The aim is to find the strain along [010] under uniaxial stress at which ZnCd4SeS4 (Cm) has a volume per atom of 24.43 Å³, to within 0.03 Å³. Calculations use Stillinger-Weber in LAMMPS. Calculations can be done at -2.4, -1.2, 0, +1.2 and +2.4 % only, which sets the resolution of the answer.

At 0 %, the first result is 24.27 Å³. The current result is too low, and stretching a crystal usually gives it more volume. The search accordingly continues with +2.4 % and obtains 24.56 Å³.

From the last two runs, a linear estimate gives +1.3 %. At +1.2 %, the closest available setting, the result is 24.41 Å³. With this, the target is met and the search is complete.